## Which thickness of a film with (110) faces gives GaSb (zinc blende) the wanted minimum direct gap

We searched for the thickness of a film with (110) faces that gave GaSb (zinc blende) a minimum direct gap of 1.718 eV, within 0.030 eV. The calculations used HSE06 in VASP. A prior relaxation with PBEsol supplied the crystal structures. The available settings were 4.3, 8.6, 13 and 17.3 Å. No others could be used.

We started at 17.3 Å. The result was 1.322 eV. The first run sat at the edge of the available settings, and its value came out too low. That left one side to search. 8.6 Å came next and gave 1.725 eV. That met the tolerance. The search was over after two runs.